Using PBEsol in VASP, we look for the biaxial strain in the (001) plane that brings the density of CoNiSi4 (P4/mmm) to 4.94 g/cm³, within 0.02 g/cm³. Keep in mind, though, that runs are possible at -3, -1.5, 0, +1.5 and +3 % and nowhere in between.

The first run is at -3 %, and it comes out at 5.15 g/cm³.
The value so far is too high, and since stretching a crystal usually lowers its density, the next setting to try is 0 %, which gives 5.03 g/cm³.
Right direction, not enough distance, so we push on to +3 %, which gives 4.89 g/cm³.
Following a straight line through the last two results lands us near +1.9 %. Running at the closest setting, +1.5 %, we get 4.97 g/cm³.
No available setting reaches the target. Between +1.5 % and +3 %, which are neighbours, the results straddle 4.94 g/cm³ without either landing within the tolerance. The closer result belongs to +1.5 %, at 4.97 g/cm³, and if we draw a straight line between the two points, the target falls at about +2.1 %.